# Search for the pressure at which ZrCo2Si2 (I4/mmm) reaches a given elastic constant C44

The search looks for the pressure that brings the elastic constant C44 of ZrCo2Si2 (I4/mmm) to 129 GPa within 2 GPa, using PET-OMAD-S calculations in UPET. Calculations can be run at 0, 5, 10, 15 and 20 GPa and at no other settings.

At 0 GPa, the first calculation gives 114 GPa. The value from the first run, made at an end of the range, is too low. The settings left all lie on one side. The next run uses 5 GPa and yields 123 GPa. From a straight line through the last two results, the target lies near 8.3 GPa. At 10 GPa, the closest available setting, the result is 132 GPa. The results for 5 GPa and 10 GPa bracket 129 GPa, and no setting lies between them. Both miss the tolerance. 10 GPa is the closer, at 132 GPa. A straight line through the two results crosses the target at about 8.3 GPa.